The target is a minimum direct gap of 2.1 eV with a tolerance of 0.1 eV, among 10 crystals of space group P6_3/mmc. Calculations use mBJ in VASP, one candidate at a time. The calculations start from structures that had already been relaxed with PBEsol. Known values of mean atomic mass for all candidates:

```json
[
  {"candidate": "Si", "mean atomic mass (u)": 28.1},
  {"candidate": "KLiO2", "mean atomic mass (u)": 19.5},
  {"candidate": "Cs3CuO", "mean atomic mass (u)": 95.7},
  {"candidate": "Tl2S", "mean atomic mass (u)": 146.9},
  {"candidate": "MgO", "mean atomic mass (u)": 20.2},
  {"candidate": "CuScO2", "mean atomic mass (u)": 35.1},
  {"candidate": "YAgO2", "mean atomic mass (u)": 57.2},
  {"candidate": "GaAgO2", "mean atomic mass (u)": 52.4},
  {"candidate": "ScN", "mean atomic mass (u)": 29.5},
  {"candidate": "K3Sb", "mean atomic mass (u)": 59.8}
]
```

Earlier calculations on crystals of space group P6_3/mmc show mean atomic masses and minimum direct gaps mostly moving in opposite directions: a higher mean atomic mass tends to come with a smaller minimum direct gap. The search relies on this.

The search starts with Tl2S, which yields 0.7 eV.

This is too low, so the next candidate has a lower mean atomic mass: Cs3CuO, at 95.7 u. It gives 2.0 eV.

With this result, the crystal fits the target of 2.1 eV, and no further candidates are needed. The search took two runs.